The question now is which of 11 crystals of space group Pmm2 has a density of states near the Fermi level of 0.23 states/eV per atom, to within 0.04 states/eV per atom. I calculate the density of states near the Fermi level with vdW-DF-C09 in SIESTA, one candidate at a time. For each candidate the volume per atom is already available from earlier calculations. I list them here.

\begin{tabular}{lr}
\hline
candidate & volume per atom (Å³) \\
\hline
Co2NiIr & 11.540 \\
HfAg5Sn2 & 18.945 \\
Co2NiAg & 12.153 \\
Co2NiRh & 11.428 \\
GaBSbN & 16.567 \\
AlBSbN & 16.104 \\
PtRh2Mo & 14.336 \\
Nb3AlCuMo3 & 15.676 \\
GaB3SbN3 & 17.652 \\
Co2NiCu & 10.670 \\
TiAlAg6 & 16.429 \\
\hline
\end{tabular}

Among crystals of space group Pmm2, a larger volume per atom has mostly gone with a lower density of states near the Fermi level in earlier results, so I let that steer the search.

My first choice is Co2NiRh, with a result of 1.06 states/eV per atom. That is too high, so I turn to a crystal with a larger volume per atom: GaBSbN, at 16.567 Å³. It gives 0.26 states/eV per atom. The result lies within the tolerance of the target, which makes this the crystal I wanted.